The goal is to find which of 12 crystals of two elements has a band gap of 4.372 eV, within 0.200 eV. The band gap is calculated with LDA in ABINIT, one candidate at a time. These calculations start from structures that had already been relaxed with r2SCAN.

The following table gives the mean atomic mass of each candidate, which is already known.

```
candidate         mean atomic mass (u)
TaC (P-62m)                      96.48
HfH2 (I4/mmm)                    60.17
Si7C (I-42m)                     26.08
CdTe (rock salt)                120.00
K3Sb (Fm-3m)                     59.76
Al2O3 (C2/m)                     20.39
BiF3 (Fm-3m)                     66.49
BN (zinc blende)                 12.41
SnO2 (P6_222)                    50.24
YBi (CsCl type)                 148.94
SiO2 (P3_221)                    20.03
CoSi2 (fluorite)                 38.37
```

The choice of candidate follows earlier results. For crystals of two elements, the band gap mostly falls as the mean atomic mass rises.

1. The search begins with BiF3. Its band gap is 4.013 eV.
2. The value lies below the target. A crystal with a lower mean atomic mass is therefore next. This is K3Sb, at 59.76 u. The result is 0.600 eV.
3. The result for K3Sb moved away from the target, against the rule of thumb. So the mean atomic mass is not all that counts. The search continues. Since the value is too low, the search moves to a lower mean atomic mass. The next candidate is BN, with 12.41 u. It gives 4.425 eV.

This crystal meets the target. No further candidates need to be checked.